Target: a product of resistivity and mean free path of 7.857 ×10⁻¹⁶ Ω m² ± 0.200 ×10⁻¹⁶ Ω m² for AlNi (CsCl type). The setting varied is share of Ni replaced by Co, and each run is a PBE calculation in VASP. The available settings are limited to 0, 33.3, 66.7 and 100 %.

At 33.3 %, the starting point, the result is 8.256 ×10⁻¹⁶ Ω m². As the result exceeds the target and one run cannot indicate the way to go, a further calculation is done at 0 %, with a result of 7.342 ×10⁻¹⁶ Ω m². Neither 0 % nor 33.3 % gives a result within the tolerance, although 7.857 ×10⁻¹⁶ Ω m² lies between them. Of the two, 33.3 % is nearer, with 8.256 ×10⁻¹⁶ Ω m². A linear estimate between the two results puts the target at about 19 %.